Searching crystals of space group R-3m that contain nitrogen for a target density of states near the Fermi level

Which of these 10 crystals of space group R-3m that contain nitrogen has a density of states near the Fermi level of 0.50 states/eV per atom, give or take 0.01 states/eV per atom? We go through them one by one, computing the density of states near the Fermi level with revPBE in Quantum ESPRESSO. All crystal structures had been relaxed with PBEsol before these calculations were run.

We already know the mean atomic mass of all the candidates:

```
candidate  mean atomic mass (u)
Ta5CN4                       97
Fe2NF                        36
TaCrN2                       65
Zr3Hf2N5                     70
NbCrN2                       43
Hf3Ti2N5                     70
Hf3W2N5                      97
HfTa3N4                      97
Mn2NF                        36
HfNb3N4                      64
```

We lean on earlier results for crystals of space group R-3m that contain nitrogen here, which show that those with a higher mean atomic mass mostly have a lower density of states near the Fermi level.

Our first pick is Hf3W2N5. It comes out at 0.40 states/eV per atom.

The value is too low. The next choice is therefore Zr3Hf2N5, which has a lower mean atomic mass of 70 u, and its result is 0.34 states/eV per atom.

For Zr3Hf2N5 the rule of thumb fails, and the result drifts away from the target. So the mean atomic mass isn't everything, and we carry on. Since that is too low, NbCrN2, with a lower mean atomic mass of 43 u, is next. Result: 0.50 states/eV per atom.

The result for NbCrN2 is 0.50 states/eV per atom, close enough to 0.50 states/eV per atom, and that took three runs in total.